Here we search for the biaxial strain in the (0001) plane that brings the mean nearest-neighbour distance of NaAgBrCl (R3m) to 2.805 Å, to within 0.001 Å. Each trial is a calculation with PBEsol in Quantum ESPRESSO 7.5. Only -1.5, -0.75, 0, +0.75 and +1.5 % are available as settings for the runs, and any answer must be chosen from among them.

The first run is made at 0 % and gives a value of 2.792 Å. Because the current value is too low, we need to push it the other way. Here a basic physical fact helps: stretching a crystal usually moves its atoms apart. Following it, we choose +1.5 % and obtain 2.805 Å. That result is close enough to the target, 2.805 Å, and the search ends after two runs.